# Tuning the band gap of N (Pa-3) through the pressure

This search looks for the pressure at which the band gap of N (Pa-3) equals 9.22 eV, with a tolerance of 0.04 eV. The calculations are done with HSE06+D3 in VASP 6.6.1. Calculations are available only at 0, 1.5, 3 and 4.5 GPa.

The first run, at 0 GPa, gives 9.57 eV. A value too high at the extreme setting leaves settings on one side only. Of these, 1.5 GPa comes next. Its result is 9.20 eV.

This meets the tolerance. The search is complete. For exactly 9.22 eV, interpolation between the runs suggests a setting of about 1.42 GPa.